## Adjusting share of Se replaced by Te to reach a chosen lattice parameter a for LiFeSeS (P3m1)

The question is at what share of Se replaced by Te the lattice parameter a of LiFeSeS (P3m1) reaches 3.5392 Å, to within 0.0010 Å. It is answered by calculations with LDA in VASP. Runs can only be done at 0, 25, 75 and 100 %. Nothing in between is available.

Starting at 100 %, the result is 3.5436 Å. Value too high on the first run, at the limit of the range. With only one side left to try, 25 % is the obvious next step. It returns 3.5205 Å.

The last two runs, joined by a straight line, point to roughly 86 %. Running at 75 %, the nearest available, gives 3.5368 Å. No setting hits the target. 75 % and 100 % are neighbours and 3.5392 Å lies between their results, but neither is within the tolerance. Closest is 75 % at 3.5368 Å. A straight line between the two reaches 3.5392 Å at about 84 %.